The task was to find the biaxial strain in the (0001) plane at which the mean nearest-neighbour distance of Mg2ZnO3 (P3m1) reached 1.952 Å, within 0.001 Å. This was determined with r2SCAN calculations in VASP. The calculations could be set up at -2.4, -1.6, -0.8 and 0 % and at no other settings.

The starting point was 0 %. The result was 1.971 Å.

Because stretching a crystal usually moves its atoms apart, and because the value so far was too high, the search continued with -1.6 %. This run gave 1.959 Å.

The last two runs, joined by a straight line, indicated about -2.53 %. At -2.4 %, the closest available, the result was 1.952 Å.

The tolerance was met, and the search ended here.

A complete log of the runs, in order of execution, follows.

```
strain (%)  mean nearest-neighbour distance (Å)
0                                         1.971
-1.6                                      1.959
-2.4                                      1.952
```